This search finds the biaxial strain in the (001) plane that gives SiO2 (Pna2_1) a volume per atom of 15.47 Å³, within 0.08 Å³. Each run is a PET-MAD-S 1.6 calculation in UPET 0.3.1. No setting other than -3, -1.5, 0, +1.5 and +3 % can be run.

Starting at −3 %, the value is 13.84 Å³. The value so far is too low. Since stretching a crystal usually gives it more volume, the next run uses −1.5 %, which gives 14.26 Å³.

A straight line through the last two runs reaches the target at about +2.8 %. The nearest available setting, +3 %, gives 15.50 Å³. This matches the target within the tolerance. The search ends here, after three runs.